This search looks for the biaxial strain in the (001) plane that brings the density of TaCu3S4 (P-43m) to 4.954 g/cm³, within 0.010 g/cm³, using SevenNet-0 in SevenNet 0.13.0. The settings open to us are limited to -1.6, -0.8, 0, +0.8 and +1.6 %.

At 0 % the result is 4.894 g/cm³. Next run: -1.6 %, chosen because the value is too low and stretching a crystal usually lowers its density. It gives 5.005 g/cm³. The last two runs give a linear estimate of about -0.86 %. Nearest available: -0.8 %, with 4.949 g/cm³. The search ends with this run, as the result lies within the tolerance.